### The biaxial strain in the (0001) plane at which ZrHf3Se4S4 (P3m1) reaches a given mean nearest-neighbour distance

The question here is what biaxial strain in the (0001) plane brings the mean nearest-neighbour distance of ZrHf3Se4S4 (P3m1) to 2.5976 Å, within 0.0009 Å. Runs with PBE+D3(BJ) in VASP are used to find it. Within this data set, results can only be looked up at 0, +0.8, +1.6 and +2.4 %.

Starting at 0 %, the calculation gives 2.5800 Å. We know that stretching a crystal usually moves its atoms apart. With the value so far too low, the next run is placed at +1.6 %. It gives 2.5920 Å. Drawing a straight line through the last two results puts the target near +2.35 %. The closest setting that can be used is +2.4 %, and it gives 2.5981 Å. The result is within the tolerance, so the search stops here.